Calculations with r2SCAN in the unnamed code are run on 15 crystals that contain titanium, one after the other, until one has a formation energy of -1.5792 eV/atom within 0.1000 eV/atom.

Earlier calculations give the mean nearest-neighbour distance for each candidate. These values are listed below.

```
candidate                  mean nearest-neighbour distance (Å)
TiNiSi4 (R-3m)                                            2.35
TiNbAlC (P-6m2)                                           2.32
CaTi2PbSO5 (Amm2)                                         2.01
TiVGe4 (F222)                                             2.59
BaTiO3 (cubic perovskite)                                 2.16
TiTa (P-3m1)                                              2.88
TiWN (I4_1md)                                             2.09
SrTiO3 (R3c)                                              2.06
TiAgIr2 (P4/mmm)                                          2.74
ZrTiRe4 (P6_3mc)                                          2.71
TiAlBi2O6 (R-3)                                           2.03
Ti4InSnC2 (P-6m2)                                         2.34
Zr3TiNb2N6 (C2/m)                                         2.20
Mg2TiGeSe6 (R3)                                           2.56
TiRuCN (P3m1)                                             2.02
```

Earlier results for crystals that contain titanium show that those with a larger mean nearest-neighbour distance mostly have a higher formation energy. This guides the choice.

The first candidate is CaTi2PbSO5. Its formation energy comes out at -2.6932 eV/atom.

This is too low. A crystal with a larger mean nearest-neighbour distance is next: TiNbAlC, with 2.32 Å. It gives -0.7556 eV/atom.

From a straight line through the last two points, the target lies near a mean nearest-neighbour distance of 2.19 Å. We take Zr3TiNb2N6, at 2.20 Å, and get -1.6469 eV/atom.

This crystal matches the target. No further candidates are needed.